The question was at which biaxial strain in its plane the band gap of GeBi2Te4 (single layer) would reach 0.29 eV, within 0.01 eV, and we answered it with optB88-vdW calculations in VASP 6.6.1. Before any of this, the crystal structures had been relaxed with PBEsol. Only the settings -0.8, 0, +0.8 and +1.6 % are admissible for the calculations.

Our first try was at 0 %, which came out at 0.46 eV. The value so far was too high. One point could not tell us the direction, so a second run at +0.8 % was needed, and it gave 0.38 eV. We drew a straight line through the last two points, which hit the target near +1.70 %. We ran at +1.6 %, the closest setting we had, and got 0.29 eV. That was within the tolerance, so we stopped there.

The table below lists every run described above, in the order they were made.

```
strain (%)  band gap (eV)
0                    0.46
0.8                  0.38
1.6                  0.29
```